Which of 9 crystals that contain manganese attains a volume per atom of 17.130 Å³, within a tolerance of 0.300 Å³? Candidates are calculated in turn, at the PBE level in VASP 6.6.1. The mean atomic mass is already known for every candidate and is listed in the following table.

| candidate | mean atomic mass (u) |
|---|---|
| MnCu3Sb2 (P4mm) | 82 |
| Dy2Mn4Ni13Si9 (Fmmm) | 56 |
| Ta3Mn3Sb2 (Pmm2) | 119 |
| MnNiP (Pnma) | 48 |
| LaMnCrGe2 (I-4m2) | 78 |
| Mn2Sn2Pb (Cmce) | 111 |
| Ca3Mn4Ge4 (I-43m) | 57 |
| LaHoMn2Co8 (Immm) | 74 |
| MgMnNi4Sn2 (P4/mmm) | 69 |

For crystals that contain manganese, previous results indicate that the volume per atom tends to be larger when the mean atomic mass is higher. This tendency informs which candidate is tried. First in line is MgMnNi4Sn2, with a calculated volume per atom of 14.310 Å³. Being too low, the result points towards a higher mean atomic mass. The choice falls on MnCu3Sb2 (82 u), which gives 17.143 Å³. As the value lies within the tolerance of the target, this crystal is the one sought, found after two runs.